**A search among crystals of space group C222 for a prescribed bulk modulus**

From a pool of 9 crystals of space group C222, one candidate at a time is calculated with SevenNet-l3i5 in SevenNet, with the goal of finding a bulk modulus of 178 GPa to within 5 GPa.

The table below gives the mean nearest-neighbour distance of each candidate, taken from previous calculations.

| candidate | mean nearest-neighbour distance (Å) |
|---|---|
| Ta3Si2Ge4 | 2.6196 |
| Ti3WO8 | 1.9599 |
| AuHgGe8 | 2.6373 |
| Hf2TiO6 | 1.8794 |
| ZrMo3Si8 | 2.5540 |
| NiAuSn8 | 2.7626 |
| Zr3HfO8 | 2.0841 |
| Hf3NbO8 | 2.0665 |
| AlIn5Sb2As4 | 2.6465 |

Previous results for crystals of space group C222 reveal an inverse correlation: those with a larger mean nearest-neighbour distance mostly exhibit a lower bulk modulus. This informs the order of evaluation. We begin with Ta3Si2Ge4, for which the bulk modulus is 156 GPa. Since the result lies below the target, the next candidate should have a smaller mean nearest-neighbour distance. The choice is ZrMo3Si8 (2.5540 Å), giving 156 GPa. As this falls short of the target, a crystal with a smaller mean nearest-neighbour distance is chosen next: Zr3HfO8, with 2.0841 Å, which gives 177 GPa. The target is reproduced within the tolerance, and this crystal is accordingly selected.